# A crystal with a chosen minimum direct gap among crystals of space group P-1

This search covers 8 crystals of space group P-1. The target minimum direct gap is 6.5 eV, within 0.2 eV. Candidates are calculated one after the other with r2SCAN in VASP 6.6.1. The crystal structures were relaxed beforehand with PBEsol, a different method. For every candidate, the mean atomic mass is known in advance. It is listed below.

```
candidate      mean atomic mass (u)
TaVO5                            45
Ca2MgSb2H4O10                    27
LiMn3CrO8                        27
Ca2MgAs2H4O10                    22
NaMn3CrO8                        28
Ca2MgP2H4O10                     17
Ca2MgBi2H4O10                    36
VCdBiO6                          52
```

For crystals of space group P-1, earlier results link mean atomic mass and minimum direct gap. A higher mean atomic mass mostly comes with a smaller minimum direct gap. The choice below follows this. NaMn3CrO8 is calculated first. The minimum direct gap is 0.8 eV. Below the target. Next candidate: Ca2MgP2H4O10, with a lower mean atomic mass of 17 u. Result: 6.5 eV. This crystal is the one sought. The search ends.